The search for a specified maximum zone-centre phonon frequency without LO shift among crystals of space group R3m

Which of 12 crystals of space group R3m has a maximum zone-centre phonon frequency without LO shift of 756.54 cm⁻¹, to within 20.00 cm⁻¹? To answer this, the maximum zone-centre phonon frequency without LO shift is calculated for one candidate at a time, with PBE in VASP 6.6.1.

Each candidate's bulk modulus, known from earlier work of this kind, is given in the table that follows.

| candidate | bulk modulus (GPa) |
|---|---|
| Al5As3P2 | 73.09 |
| MgCd4Se5 | 45.13 |
| InBSbAs | 61.60 |
| Ga2In3As3P2 | 55.78 |
| AlInSbAs | 48.43 |
| CsKICl | 11.09 |
| Al2GaIn2Sb5 | 42.46 |
| BiSb | 31.84 |
| Be3HgTe2S2 | 60.11 |
| WSiC2 | 220.55 |
| Si6SnPb | 64.96 |
| In4SbAsP2 | 48.56 |

Within crystals of space group R3m, earlier calculations suggest that a higher bulk modulus usually comes with a higher maximum zone-centre phonon frequency without LO shift. That tendency guides which candidate is tried next.

We start with BiSb. Its maximum zone-centre phonon frequency without LO shift is 122.80 cm⁻¹. The result is below the target. We therefore move to a higher bulk modulus and take WSiC2 (220.55 GPa), which gives 765.35 cm⁻¹. This crystal meets the requirement, and the search is complete.